The task is to find the biaxial strain in the (100) plane that brings the mean nearest-neighbour distance of HfO2 (C2/m) to 1.9920 Å, within 0.0010 Å, with PBE calculations in VASP 6.6.1. Runs could be performed at -1.6, -0.8, 0, +0.8 and +1.6 % and at no other settings.

The search starts at +0.8 %, which gives 2.0038 Å.

The value so far is too high. Since stretching a crystal usually moves its atoms apart, the next setting is −0.8 %, which gives 1.9927 Å.

This falls within the tolerance, which concludes the search.